### Finding the biaxial strain in the (0001) plane that gives NaRhO2 (R-3m) a chosen band gap

What biaxial strain in the (0001) plane brings the band gap of NaRhO2 (R-3m) to 1.020 eV? We accept anything within 0.010 eV and find it with PBE calculations in SIESTA. Keep in mind that runs are possible only at 0, +1, +2 and +3 %, and at no other setting.

The first run is at 0 %, and it gives 1.157 eV. Since the first run sat at one end of the range and its value was already too high, there is only one direction left to go. So we move to +2 %, which gives 1.014 eV.

That is within the tolerance, and the search stops after two runs. If we interpolate between the runs, we would hit exactly 1.020 eV at about +1.92 %.